### Screening films with (10-10) faces for a wanted surface energy

Search over 12 films with (10-10) faces for a surface energy of 0.42 J/m² within 0.08 J/m². Method: PBE in VASP 6.6.1, one candidate per run. Known mean nearest-neighbour distances of the candidates, from earlier calculations:

```
candidate          crystal structure    film  mean nearest-neighbour distance (Å)
CdTe(10-10)                 wurtzite  12.1 Å                               2.8161
VMoAs2(10-10)                  P-3m1   8.6 Å                               2.4534
Pb4SeS3(10-10)                  R-3m   6.2 Å                               2.7362
ZnS(10-10)                    P6_3mc   7.8 Å                               2.2382
MgS(10-10)                    P6_3mc  10.5 Å                               2.3776
Ni2Ge3(10-10)                  P-3m1   7.0 Å                               2.3492
TiNb2CN2(10-10)                P-3m1   8.1 Å                               2.0433
Na2MgPb(10-10)              P6_3/mmc  13.4 Å                               3.1083
Al3GaIn2N6(10-10)               P31m  14.8 Å                               1.9289
GaSb(10-10)                 wurtzite  11.4 Å                               2.6608
AlInO3(10-10)               P6_3/mmc   5.7 Å                               1.9087
YSc2N3(10-10)                  P-3m1   8.5 Å                               2.1090
```

Earlier results for films with (10-10) faces show that those with a larger mean nearest-neighbour distance mostly have a lower surface energy. This guides the choice.

Start with MgS(10-10): 0.86 J/m². Too high. Next is VMoAs2(10-10), whose mean nearest-neighbour distance is larger (2.4534 Å). Result: 1.32 J/m². The result for VMoAs2(10-10) moved away from the target, against the rule of thumb, so mean nearest-neighbour distance is not all that counts. The search continues. To come down, the search turns to a larger mean nearest-neighbour distance: CdTe(10-10) (mean nearest-neighbour distance 2.8161 Å) yields 0.18 J/m². Linear estimate from the last two results: mean nearest-neighbour distance about 2.7397 Å. Closest remaining: Pb4SeS3(10-10) at 2.7362 Å, result 0.37 J/m². This matches 0.42 J/m² within the tolerance, so this crystal is the one looked for.